Target ionisation energy of GeS (single layer) and the biaxial strain in its plane that yields it

For GeS (single layer), we vary the biaxial strain in its plane until the ionisation energy matches 4.93 eV within 0.03 eV. All runs use PBEsol in VASP. The available settings are limited to -1.2, 0, +1.2 and +2.4 %.

Our starting point is 0 %, with a result of 4.57 eV.
Since one run alone does not reveal the direction and the value is too low, we try +2.4 % next and obtain 4.94 eV.
The result meets the target of 4.93 eV within the tolerance, so the search stops after two runs.
We interpolate between the calculated points and find that exactly 4.93 eV lies near +2.34 %.